Finding the biaxial strain in the (11-20) plane that gives SiGe5N8 (R-3m) a target band gap

For SiGe5N8 (R-3m), we seek the biaxial strain in the (11-20) plane at which the band gap equals 2.08 eV within 0.03 eV, using PBE calculations in VASP. For reference, the available settings are 0, +0.75, +1.5 and +2.25 %, and no others.

The first run, at +0.75 %, gives 1.90 eV. Since the result is too low and the direction is not yet known, the next run is at 0 %. It yields 2.07 eV. That is close enough to the target of 2.08 eV, and the search stops here.